At which pressure does the minimum direct gap of GaInAsP (Pmm2) reach 0.39 eV, within 0.02 eV? Answered by PBEsol calculations in VASP 6.6.1. Choice of setting is restricted to 0, 0.5, 1 and 2 GPa.

First run at 0 GPa: 0.26 eV. With the first run at an end of the range and its value too low, only one direction is left. Running 0.5 GPa gives 0.30 eV. The last two points, joined by a straight line, give about 1.63 GPa. Closest available is 2 GPa, giving 0.42 eV. The results at 0.5 GPa and 2 GPa straddle the target. 1 GPa lies between and gives 0.34 eV. Between 1 GPa and 2 GPa the result crosses the target of 0.39 eV, but both miss the tolerance, and there is no setting between them. Best result: 0.42 eV, for 2 GPa. A straight line between the two reaches the target near 1.63 GPa.